**Matching a set density among crystals of two elements**

Target: a density of 5.55 g/cm³, within 0.50 g/cm³, among 11 crystals of two elements. Candidates are run one by one with PET-MAD-S 1.6 in UPET. Known mean atomic masses of the candidates:

```
candidate    structure  mean atomic mass (u)
Li3Zn           I4/mmm                 21.55
V3Bi2             R-3m                114.16
Nb2W3             Fmmm                147.47
BiSb            P2_1/m                165.37
CaIn2         P6_3/mmc                 89.91
BeTe       zinc blende                 68.31
LiMg7            P-6m2                 22.13
Ru2W       cubic Laves                128.66
SiSn          wurtzite                 73.40
Ti3Ga         P6_3/mmc                 53.33
SiO2                C2                 20.03
```

Guide for crystals of two elements, from earlier results: a higher mean atomic mass mostly comes with a higher density.

LiMg7 is run first and yields 1.65 g/cm³.

That is too low, so a crystal with a higher mean atomic mass is next: BeTe, at 68.31 u. It gives 5.01 g/cm³.

Joining the last two results by a straight line points to a mean atomic mass of about 75.73 u. Among the rest, SiSn, at 73.40 u, is closest. Its result is 4.45 g/cm³.

Against the rule of thumb, SiSn moved the result away from the target, so mean atomic mass alone does not decide. The search continues. To bring the value up, CaIn2 follows, whose mean atomic mass of 89.91 u is higher. Result: 5.52 g/cm³.

With this result the search is complete: this crystal meets 5.55 g/cm³.